## A search among crystals of four elements for a chosen minimum direct gap

Calculations in GPAW 26.7.0 with LDA give the minimum direct gap of one candidate at a time. The search covers 12 crystals of four elements. The target is 2.241 eV, within 0.100 eV. Before these calculations, the crystal structures had been relaxed with another method, PBEsol. We already have the mean atomic mass for all candidates:

```
candidate	mean atomic mass (u)
ZnCd3Se2S2 (P3m1)	78
Sr2ZrTiO6 (P4/mmm)	41
ZnCdW2O8 (P2)	56
Mg6Cd2Se3S5 (P3m1)	48
AlGaInAs3 (Cm)	73
Ba3Nb4Pb3S16 (C2/m)	74
MgZnGe2O6 (R3)	33
Ba2NbBiO6 (Pmm2)	67
Sc2AlGaO6 (P-6m2)	28
KCSN (Pbcm)	24
Ba3Ti2SnO9 (P4/mmm)	51
SrZrAl2O6 (I-42m)	33
```

For crystals of four elements, earlier results help. When the mean atomic mass is higher, the minimum direct gap is mostly smaller. The choice follows this trend. The first candidate is Ba3Nb4Pb3S16. Its minimum direct gap comes out at 1.506 eV. This falls short. A lower mean atomic mass should help, so ZnCdW2O8 is tried. Its mean atomic mass is 56 u, its result 2.877 eV. Linear estimate: mean atomic mass near 64 u. Of the remaining crystals, Ba2NbBiO6 is closest (67 u). The calculation gives 2.203 eV. This is within the tolerance. It is the crystal we were looking for.